Searching films with (100) faces for a target band gap

Search among 9 films with (100) faces for one with a band gap of 1.2 eV, with a tolerance of 0.1 eV. The band gap of each candidate is calculated in turn, with r2SCAN in GPAW.

Known mean nearest-neighbour distances of the candidates, taken from earlier calculations:

| candidate | crystal structure | film | mean nearest-neighbour distance (Å) |
|---|---|---|---|
| Sc2GeTe4(100) | I-4m2 | 5.9 Å | 2.77 |
| ZrTiSi2Ge2(100) | C2 | 6.6 Å | 2.60 |
| Al3As2P(100) | I-4m2 | 8.0 Å | 2.39 |
| HfO2(100) | P4_2/nmc | 7.1 Å | 2.01 |
| Cd3Se2S(100) | I-4m2 | 8.6 Å | 2.55 |
| Ti2SiGe(100) | Pmn2_1 | 5.5 Å | 2.49 |
| GaRu2P(100) | P2_1 | 14.1 Å | 2.32 |
| Al2BAsP2(100) | Imm2 | 9.2 Å | 2.12 |
| Na2TeO3(100) | Pma2 | 21.2 Å | 2.02 |

Guiding the choice: in earlier results for films with (100) faces, those with a larger mean nearest-neighbour distance mostly had a smaller band gap.

A first calculation on GaRu2P(100) returns 0.0 eV. Below target, so the next pick is Al2BAsP2(100), whose mean nearest-neighbour distance, 2.12 Å, is smaller. Result: 1.2 eV. Close enough to 1.2 eV. This crystal is the one, found after two runs.